Searching crystals of space group P3m1 for a target maximum zone-centre phonon frequency without LO shift

The goal is a maximum zone-centre phonon frequency without LO shift of 152.5 cm⁻¹, within 20.0 cm⁻¹, among 11 crystals of space group P3m1. We calculate candidates one by one with PBE in the unnamed plane-wave code.

The table below lists the bulk modulus of each candidate from earlier calculations.

\begin{tabular}{lr}
\hline
candidate & bulk modulus (GPa) \\
\hline
Si3Ge3Sn2 & 59 \\
ScAlP2 & 69 \\
MgZn3O4 & 125 \\
GaBP2 & 103 \\
B2PN & 214 \\
CdHg2Te2Se & 37 \\
GaInAs2N4 & 109 \\
Mg3Te2Se & 37 \\
SiGe11 & 61 \\
Cd6TeSe4S & 43 \\
ZnCd5SeS5 & 53 \\
\hline
\end{tabular}

For crystals of space group P3m1, earlier results link a higher bulk modulus to a higher maximum zone-centre phonon frequency without LO shift in most cases, and we pick candidates accordingly.

1. Our first calculation, for B2PN, yields 952.9 cm⁻¹.
2. We need a lower result, so we take CdHg2Te2Se, with a lower bulk modulus of 37 GPa. The calculation gives 147.9 cm⁻¹.

The search therefore ends with this crystal as the one we are looking for.